The question addressed here is what pressure gives ZnGa6SiN8 (Pm) a lattice parameter c of 10.282 Å, allowing a deviation of 0.010 Å. It is answered by calculations with PET-OMat-S in UPET 0.3.1. Calculations are available only at 0, 3, 6, 9 and 12 GPa.

At 3 GPa, the initial calculation yields 10.331 Å.

So far the value is too high. It is known that pressure usually shortens the lattice parameters. The search therefore continues with 9 GPa, and the result is 10.227 Å.

From a linear estimate based on the last two runs, about 5.8 GPa is expected to give the target. The calculation is therefore run at 6 GPa and returns 10.277 Å.

As this lies within the tolerance around the target value, 10.282 Å, the search stops here after three runs.